**Searching among nitrogen-doped crystals that contain carbon for a chosen substitution energy**

We look for a crystal with a substitution energy of -4.421 eV, within 0.050 eV, among 11 nitrogen-doped crystals that contain carbon, calculating one candidate after another with PBE in Quantum ESPRESSO.

For each candidate, the change in volume per atom has already been calculated. Those values are as follows.

<table>
<tr><th>candidate</th><th>crystal structure</th><th>defect</th><th>change in volume (%)</th></tr>
<tr><td>NbC</td><td>I4/mmm</td><td>N-doped, +1.6% biaxial strain in the (001) plane, cell of 32 atoms</td><td>0.0</td></tr>
<tr><td>Ti4C3</td><td>R-3m</td><td>N-doped, cell of 28 atoms</td><td>-0.6</td></tr>
<tr><td>TaC</td><td>rock salt</td><td>N-doped, cell of 32 atoms</td><td>-0.1</td></tr>
<tr><td>HfMoC</td><td>P3m1</td><td>N-doped, cell of 27 atoms</td><td>-0.3</td></tr>
<tr><td>GePb2C</td><td>R3m</td><td>N-doped, cell of 28 atoms</td><td>0.6</td></tr>
<tr><td>Nb2AlC</td><td>R-3m</td><td>N-doped, cell of 28 atoms</td><td>-0.3</td></tr>
<tr><td>Si4GeC3</td><td>P-43m</td><td>N-doped, cell of 32 atoms</td><td>-5.8</td></tr>
<tr><td>Si2GeC</td><td>P3m1</td><td>N-doped, cell of 32 atoms</td><td>0.6</td></tr>
<tr><td>TiNbC2</td><td>R-3m</td><td>N-doped, cell of 28 atoms</td><td>-0.3</td></tr>
<tr><td>Hf2TiC3</td><td>P-3m1</td><td>N-doped, cell of 24 atoms</td><td>-0.5</td></tr>
<tr><td>Al2CS</td><td>R3m</td><td>N-doped, −2% biaxial strain in the (0001) plane, cell of 28 atoms</td><td>-0.7</td></tr>
</table>

Among nitrogen-doped crystals that contain carbon, a larger change in volume per atom has usually gone hand in hand with a higher substitution energy. That pattern steers the search.

The search opens with N-doped Al2CS, and the result is -1.710 eV. To bring the value down, the next choice has a smaller change in volume per atom: N-doped Si4GeC3, at -5.8 %, giving -4.396 eV. This crystal is the one the search set out to find.